Screening crystals that contain platinum by minimum direct gap

This entry identifies which of 11 crystals that contain platinum has a minimum direct gap of 1.58 eV, within 0.10 eV. It calculates the minimum direct gap for one candidate at a time with HSE06@PBE in GPAW. Before these calculations, a relaxation with PBEsol fixed the crystal structures.

Below, the table shows the mean atomic mass of each candidate, available beforehand.

```
candidate  structure  mean atomic mass (u)
CdPtH6           R-3                    39
Na2PtH6        Fm-3m                    27
RbTlPtI6       F-43m                   138
Ca4PtO6         R-3c                    41
K2PtH4        I4/mmm                    40
Cs2PtH6        Fm-3m                    52
Cs2PtCl6       Fm-3m                    75
Sr2PtSeO6       C2/m                    55
Cs2PtC2        P-3m1                    97
Rb2PtF6        Fm-3m                    53
PtSn3S8         R-3m                    67
```

The search relies on a trend from earlier results for crystals that contain platinum: where the mean atomic mass is higher, the minimum direct gap is mostly smaller. The first candidate is Ca4PtO6. Its minimum direct gap is 4.20 eV. The value is too high, so Cs2PtC2, with a higher mean atomic mass of 97 u, comes next and gives 2.07 eV. That is too high, so the next candidate has a higher mean atomic mass: RbTlPtI6, with a mean atomic mass of 138 u. It gives 0.85 eV. The search ends without a match. The results so far and the rule that guides the search place the wanted crystal at a mean atomic mass between 97 u and 138 u, but no untried candidate falls in that range. The closest result belongs to Cs2PtC2, at 2.07 eV.